### Tuning the lattice parameter a of MgGa2O4 (spinel) by varying the pressure

Runs with CHGNet 0.3.0 in the chgnet package are to find the pressure at which the lattice parameter a of MgGa2O4 (spinel) is 8.398 Å, within 0.005 Å. Settings other than 0, 1.5, 3 and 6 GPa cannot be run.

First run at 0 GPa: 8.454 Å. Pressure usually shortens the lattice parameters. With the value too high, this points to 1.5 GPa, which gives 8.426 Å. A straight line through the last two runs reaches the target near 3.0 GPa. The nearest available setting is 3 GPa, which gives 8.401 Å. 3 GPa meets the target: 8.401 Å, against 8.398 Å, after three runs.

The runs described above are listed below in the order they were made.

| pressure (GPa) | a (Å) |
|---|---|
| 0 | 8.454 |
| 1.5 | 8.426 |
| 3 | 8.401 |